**Tuning the mean nearest-neighbour distance of AlGa4InAs6 (Cm) through the biaxial strain in the (001) plane**

This study searches for the biaxial strain in the (001) plane that brings the mean nearest-neighbour distance of AlGa4InAs6 (Cm) to 2.505 Å, to within 0.001 Å, using MACE-MPA-0 calculations in MACE 0.3.16. Only the settings 0, +1.2, +2.4 and +3.6 % were available for the runs.

We start at 0 %, where the calculation yields 2.495 Å. At this point the result is too low. It is known that stretching a crystal usually moves its atoms apart. This points the search toward +1.2 %, where the value is 2.505 Å. Since this falls within the tolerance, the search is finished.